Looking through crystals that contain yttrium for a given formation energy

Among 11 crystals that contain yttrium, I searched for one with a formation energy of -3.26 eV/atom, to within 0.10 eV/atom, calculating candidates one by one with PBEsol in GPAW.

Earlier calculations give the following mean nearest-neighbour distance for the candidates:

<table>
<tr><th>candidate</th><th>structure</th><th>mean nearest-neighbour distance (Å)</th></tr>
<tr><td>YAlAu</td><td>half-Heusler</td><td>2.83</td></tr>
<tr><td>LaYNb2O8</td><td>C2</td><td>1.95</td></tr>
<tr><td>LuYAg6</td><td>R-3m</td><td>2.90</td></tr>
<tr><td>Y4P2O3</td><td>P-6m2</td><td>2.40</td></tr>
<tr><td>KYHf2O6</td><td>Amm2</td><td>2.13</td></tr>
<tr><td>YAlO3</td><td>P3m1</td><td>1.97</td></tr>
<tr><td>LiYCu4</td><td>F-43m</td><td>2.62</td></tr>
<tr><td>Y4PTe3</td><td>Pm-3m</td><td>2.98</td></tr>
<tr><td>YAu2</td><td>I4/mmm</td><td>2.98</td></tr>
<tr><td>Y5Pb3</td><td>P6_3/mcm</td><td>3.11</td></tr>
<tr><td>YGa2</td><td>P6/mmm</td><td>2.66</td></tr>
</table>

For crystals that contain yttrium, earlier results suggest that the formation energy is mostly higher when the mean nearest-neighbour distance is larger. I pick the next candidate with this in mind.

1. The first candidate is YGa2, and its formation energy comes out as -0.70 eV/atom.
2. That is too high, so I take a crystal with a smaller mean nearest-neighbour distance: LaYNb2O8, with 1.95 Å. It gives -3.24 eV/atom.

This crystal meets the target within the tolerance, and I stopped after two runs.